The task is to find which of 12 crystals of space group C222 has a formation energy of -1.9069 eV/atom, within 0.1000 eV/atom. The formation energy is calculated for one candidate at a time, with r2SCAN in VASP. For each candidate, the mean atomic mass is known in advance, as the following table shows.

| candidate | mean atomic mass (u) |
|---|---|
| Si3Sn9O16 | 50 |
| In8CuAg3 | 109 |
| ZrHfSi2O8 | 38 |
| ZrHf2TaSi8 | 71 |
| Mg6Te4SeS | 64 |
| Zn2BeF6 | 28 |
| Zr3HfS8 | 59 |
| Hf3VSi8 | 68 |
| Ga6AsP5 | 54 |
| Zn6Te4SeS | 84 |
| Al2B4P5N | 22 |
| AlIn4BBi4P2 | 116 |

Since earlier results for crystals of space group C222 show that a higher mean atomic mass mostly comes with a higher formation energy, we choose the next candidate with this in mind. The first candidate is Hf3VSi8, whose formation energy comes out at -0.4284 eV/atom. Since the result is above the target, we turn to a crystal with a lower mean atomic mass, namely Zn2BeF6 (28 u). It gives -2.7607 eV/atom. A linear estimate based on the last two results gives a mean atomic mass of about 43 u, and ZrHfSi2O8, with 38 u, is closest among the remaining candidates. Its result is -3.1666 eV/atom. This goes against the rule of thumb, since ZrHfSi2O8 lands further from the target. Other things than the mean atomic mass matter too, and the search carries on. Since the result is below the target, we turn to a crystal with a higher mean atomic mass, namely Mg6Te4SeS (64 u). It gives -1.1964 eV/atom. On a straight line through the last two points, the target corresponds to a mean atomic mass of about 55 u. We therefore take Ga6AsP5, whose mean atomic mass of 54 u is the closest left, and obtain -0.5075 eV/atom. With Ga6AsP5, the value moved away from the target instead of towards it, which shows that the mean atomic mass is not the only factor. We continue the search. Since the result is above the target, we turn to a crystal with a lower mean atomic mass, namely Si3Sn9O16 (50 u). It gives -1.8567 eV/atom. This crystal satisfies the target of -1.9069 eV/atom, which ends the search.